## Targeting a given maximum zone-centre phonon frequency without LO shift within crystals of three elements

Target: a maximum zone-centre phonon frequency without LO shift of 172.8 cm⁻¹ within 20.0 cm⁻¹, among 10 crystals of three elements. Each candidate was calculated individually with LDA using CP2K 2026.2. Values of the mean nearest-neighbour distance from earlier calculations are collected below for all candidates.

```
candidate         mean nearest-neighbour distance (Å)
YScN2 (P-4m2)                                    2.13
CuSnO2 (P4/nmm)                                  1.99
Al3Sb2As (Imm2)                                  2.51
ScGaN2 (P3m1)                                    1.99
GaAlSb2 (P-4m2)                                  2.63
ZnHg2Te3 (Imm2)                                  2.68
ScNO4 (I4_1/amd)                                 1.49
SiGe2Pb (Pmm2)                                   2.48
KCdSb (P6_3mc)                                   2.98
GeSn2C (P-4m2)                                   2.32
```

The choice of candidates relied on earlier results for crystals of three elements, in which the maximum zone-centre phonon frequency without LO shift is mostly lower where the mean nearest-neighbour distance is larger.

1. For CuSnO2, the first candidate, the calculated maximum zone-centre phonon frequency without LO shift is 581.3 cm⁻¹.
2. Too high. Moving to a larger mean nearest-neighbour distance, the next candidate is GaAlSb2 (2.63 Å), which yields 333.9 cm⁻¹.
3. The result is too high. The next candidate, KCdSb, has a larger mean nearest-neighbour distance (2.98 Å) and gives 166.2 cm⁻¹.

This crystal is the one sought, and the search ends after three runs.